## Dependence of the mean nearest-neighbour distance of ZnCu2SnSe3S (Cm) on biaxial strain in the (001) plane

The question is at which biaxial strain in the (001) plane the mean nearest-neighbour distance of ZnCu2SnSe3S (Cm) reaches 2.3457 Å, within 0.0008 Å. Calculations with PBEsol in GPAW 26.7.0 answer it. Calculations are available only at 0, +1, +2 and +3 %, so the answer must be chosen from these settings.

The first run, at +1 %, gives 2.3515 Å.

The value so far is too high. Since stretching a crystal usually moves its atoms apart, the next run uses 0 %, which gives 2.3460 Å.

This agrees with the target of 2.3457 Å within the tolerance, so the search ends after two runs.